The aim is to find the biaxial strain in its plane that brings the band gap of W2Te3S (single layer) to 1.10 eV, to within 0.02 eV. Each run is a calculation with LDA in GPAW. The geometries come from an earlier relaxation with PBEsol. Calculations are available only at -1.5, 0, +1.5 and +3 %.

The search begins at 0 %, which gives 1.23 eV. Too high so far. A second run at +3 % is needed to see which way to go, and it gives 0.88 eV. Drawing a straight line through the last two results puts the target near +1.1 %. The run is made at +1.5 %, the nearest available setting, and gives 1.10 eV. Since the value is now within the tolerance, no further runs are needed. The search took three runs in all.